The task is to find the biaxial strain in the (001) plane that brings the density of Cu2Ag3AuSn2 (Amm2) to 10.91 g/cm³, within 0.01 g/cm³. Each run is a calculation with PBEsol in VASP. Calculations are available only at the following settings: -2.25, -1.5, -0.75 and 0 %.

The first run, at 0 %, gives 10.86 g/cm³. The current value is too low. We recall that stretching a crystal usually lowers its density. This points to -1.5 % as the next setting, and the calculation gives 10.96 g/cm³. A linear estimate from the last two results points to about -0.75 %. We take the closest setting, -0.75 %, and obtain 10.91 g/cm³. That value falls within the tolerance, and the search stops here.